For GaPSe4 (I-4), the biaxial strain in the (001) plane is varied until the density comes to 4.292 g/cm³ within 0.008 g/cm³. Runs use VASP with PBE. The available settings are -3.6, -2.4, -1.2 and 0 %. Runs at other settings are not possible.

The first run, at 0 %, gives 4.133 g/cm³. The current value is too low. Since stretching a crystal usually lowers its density, the next run uses −2.4 %, which gives 4.238 g/cm³. The last two runs give a linear estimate of about −3.6 %, so the next run is at −3.6 %, the nearest available setting. It gives 4.293 g/cm³. The tolerance is met, which completes the search after three runs.